**Finding the pressure that gives AgSbPCl (Amm2) a chosen lattice parameter c**

The goal here is to find the pressure at which AgSbPCl (Amm2) has a lattice parameter c of 21.9699 Å, within 0.0300 Å. We answer this with LDA, using SIESTA. The runs can only be made at the following settings: 0, 1.5, 3 and 4.5 GPa.

As a starting point, we take 3 GPa. The result is 21.7999 Å.

At this point the value is too low. It is known that pressure usually shortens the lattice parameters, so the search moves to 1.5 GPa. The result there is 21.9796 Å.

That is close enough to 21.9699 Å, and no further runs are needed.

Between the runs, an interpolation gives about 1.58 GPa as the point where the value equals 21.9699 Å exactly.